Using rVV10 in VASP, we search for the pressure that gives Si7Ge3 (R3m) a minimum direct gap of 0.86 eV, within a tolerance of 0.01 eV. Before these calculations, the crystal structures were relaxed with a different method, PBE. Calculations can be done at 0, 1.5, 3 and 6 GPa and at no other settings.

Our first calculation is at 0 GPa, and it gives 0.80 eV. We started at the edge of the range and landed too low. From here the search can only go one way, so we try 3 GPa. This gives 0.91 eV. The last two runs, joined by a straight line, point to roughly 1.6 GPa. We take 1.5 GPa, the nearest option, which gives 0.86 eV. This is within tolerance: 0.86 eV at 1.5 GPa, found in three runs.

The table below lists all the runs described above, in the order they were made.

```
pressure (GPa),minimum direct gap (eV)
0,0.80
3,0.91
1.5,0.86
```